Search of films with (001) faces for a target ionisation energy

Objective: identify which of 11 films with (001) faces has an ionisation energy of 5.199 eV, within 0.200 eV. The ionisation energy is calculated with PBEsol in GPAW, one candidate at a time.

Known mean nearest-neighbour distances of the candidates, from earlier calculations, are as follows.

```
candidate	crystal structure	film	mean nearest-neighbour distance (Å)
InI(001)	Cmcm	14.1 Å	3.18
OsSe2(001)	–	9 Å, Se at the surface	2.39
SnO2(001)	Pbcn	10.5 Å	2.02
SrS(001)	–	15 Å, Sr at the surface	2.96
SrCa2O3(001)	–	14 Å, Sr at the surface	2.39
NaCl(001)	rock salt	5.6 Å	2.77
SrF2(001)	Pnma	3.7 Å	2.36
Ge3Sn3Se4O8(001)	–	8 Å, Se at the surface	2.03
RbHgSe(001)	–	7 Å, Rb at the surface	2.94
SnTe(001)	rock salt	9.4 Å	3.04
GeSnO4(001)	P-42_1m	6.1 Å	1.83
```

The choice of candidate follows a trend seen in earlier results for films with (001) faces. There, a larger mean nearest-neighbour distance mostly comes with a lower ionisation energy. SrCa2O3(001) is calculated first. Its ionisation energy is 2.988 eV. To raise the value, a crystal with a smaller mean nearest-neighbour distance is taken: GeSnO4(001), at 1.83 Å. Its result is 7.884 eV. By a linear estimate from the last two results, the target lies at a mean nearest-neighbour distance near 2.14 Å. Ge3Sn3Se4O8(001), at 2.03 Å, is the closest remaining candidate and gives 5.325 eV. The target of 5.199 eV is met by this crystal, and the search stops here.